The biaxial strain in the (100) plane is varied until the mean nearest-neighbour distance of NbAs (I4_1md) comes to 2.6139 Å, within 0.0020 Å. The runs use PET-MAD-S 1.6 in UPET 0.3.1. Runs can only be done at -2.4, -1.2, 0, +1.2 and +2.4 %.

The first setting is 0 %, and it gives 2.6199 Å.

The current result is too high, and stretching a crystal usually moves its atoms apart. The search therefore continues with -2.4 %, which gives 2.5985 Å.

By a linear estimate from the last two runs, the target lies at about -0.7 %. The next run uses the nearest setting, -1.2 %, and gives 2.6091 Å.

The target of 2.6139 Å lies between the results for -1.2 % and 0 %, which are neighbouring settings. Neither result is within the tolerance. The closer one is -1.2 %, with 2.6091 Å. A straight line between the two results reaches the target at about -0.7 %.